### Selecting from crystals that contain lithium by their mean nearest-neighbour distances

Calculations with WC, carried out in SIESTA for one candidate after another, are used to find which of 15 crystals that contain lithium has a mean nearest-neighbour distance of 2.563 Å within 0.030 Å.

The table below lists the mean atomic mass of each candidate, which is already known.

| candidate | structure | mean atomic mass (u) |
|---|---|---|
| Na5LiS6 | Amm2 | 26.19 |
| LiPd | WC type | 56.68 |
| LiPSe2 | P4/mmm | 48.96 |
| LiInO | P4/mmm | 45.92 |
| LiBeP | P4/nmm | 15.64 |
| NaLiNb2O6 | R3 | 31.17 |
| Li2HfCoP2 | P-4m2 | 52.21 |
| CaLiSn | P-6m2 | 55.24 |
| Li2CrCoP2 | P-4m2 | 31.13 |
| Li2ZnCdP2 | R3m | 42.27 |
| LiCu7O4 | P2/m | 42.98 |
| LiInSe2 | Pna2_1 | 69.93 |
| Li2CuSb | F-43m | 49.80 |
| Li2ZrF6 | P-31m | 24.34 |
| NaLiS2 | P6_3/mmc | 23.51 |

In the search that follows, one guide is the trend seen earlier for crystals that contain lithium: where the mean atomic mass is higher, the mean nearest-neighbour distance is mostly larger as well.

The search starts with Li2CrCoP2. Its mean nearest-neighbour distance is 2.377 Å.

Being too low, the value points to a higher mean atomic mass. Accordingly, LiCu7O4 (42.98 u) is calculated next, giving 1.816 Å.

The step to LiCu7O4 did not bring the value closer to the target, despite the rule of thumb. Evidently the mean atomic mass is not the only factor, and the search proceeds. With the last value too low, LiInSe2 is taken next, as its mean atomic mass (69.93 u) is higher. The calculation yields 2.554 Å.

Since this falls within the tolerance, the search is complete and this crystal is the answer.